The question here is which biaxial strain in the (0001) plane gives AlIn2SbAs2 (P3m1) a strain normal to the plane of 1.03 %, to within 0.10 %. Calculations with PET-OMat-S+D3(BJ), run in UPET, are used to answer it. We can perform runs at -1.6, -0.8, +0.8 and +1.6 %, but at no other settings.

The first run, at +1.6 %, gives −1.04 %. The value so far is too low. Since a crystal that is stretched in a plane usually gets thinner across it, the next run moves to −0.8 %, which gives 0.49 %. From the last two results a linear estimate of −1.65 % follows. The nearest available setting to this is −1.6 %, which gives 1.04 %. This value satisfies the tolerance, so the protocol stops at this point.